Using GPAW with r2SCAN, we calculate the mean nearest-neighbour distance of 9 crystals that contain oxygen one at a time, until one reaches 2.0279 Å within 0.0100 Å. Known values of mean atomic mass for all candidates:

```
candidate          mean atomic mass (u)
AgSbO3 (R-3)                      55.53
TlO4F (F-43m)                     47.90
GeO2 (rutile)                     34.88
InFeO3 (R3c)                      43.73
RbO (zinc blende)                 50.73
SbO2 (rutile)                     51.25
GeO2 (P4_2/mnm)                   34.88
Hf2SnO6 (P-3m1)                   63.52
LuScSi2O7 (C2)                    35.28
```

The choice is guided by earlier results for crystals that contain oxygen: where the mean atomic mass is higher, the mean nearest-neighbour distance is mostly larger as well. First up is GeO2 (P4_2/mnm): 1.8796 Å. With the result too low, we turn to InFeO3, which has a higher mean atomic mass (43.73 u). Result: 1.9878 Å. A linear estimate based on the last two results gives a mean atomic mass of about 47.01 u. Of the remaining crystals, TlO4F is closest at 47.90 u, and its result is 2.0949 Å. Of all the crystals tried in three runs, InFeO3 came closest, at 1.9878 Å. The results and the rule guiding the search point to a mean atomic mass between 43.73 u and 47.90 u for the wanted crystal, yet no untried candidate lies in that window, so the search stops without a match.